To find which of 13 crystals of space group P3m1 reaches a band gap of 0.520 eV, to within 0.100 eV, the candidates go through PW91 calculations in GPAW 26.7.0 one at a time. The atomic positions and cell shapes were taken from PBE relaxations done beforehand. We already have the mean atomic mass of each crystal, as listed here.

```
candidate    mean atomic mass (u)
Zn2CdHg3S6                     86
MgCdS2                         50
ZrWGe                         116
LiLaHf3PbO9                    69
NiAg2Pt                       117
SrLiLaHf3O9                    61
Zn5Hg3S8                       74
AlGa5In2N8                     45
K2Cd2SbP                       76
Zn3HgS4                        66
MgZnTe2                        86
K2Ge2SbP                       63
Ga6AsP5                        54
```

A pattern from earlier results for crystals of space group P3m1 helps here: those whose mean atomic mass is higher mostly have a band gap that is smaller.

We begin with Zn2CdHg3S6. Its band gap comes out as 0.169 eV. Since the result is too low, the search turns to K2Cd2SbP, whose mean atomic mass is lower at 76 u. Its result is 0.000 eV. With K2Cd2SbP, the result drifts away from the target instead of toward it, so factors besides mean atomic mass play a part. The search moves on. Since the result is too low, the search turns to LiLaHf3PbO9, whose mean atomic mass is lower at 69 u. Its result is 3.529 eV. The last two results, taken along a straight line, suggest a mean atomic mass of about 75 u. Among the remaining candidates, Zn5Hg3S8 with 74 u lies closest. Its result is 0.498 eV. That matches the target of 0.520 eV within the tolerance, so the search ends with this crystal.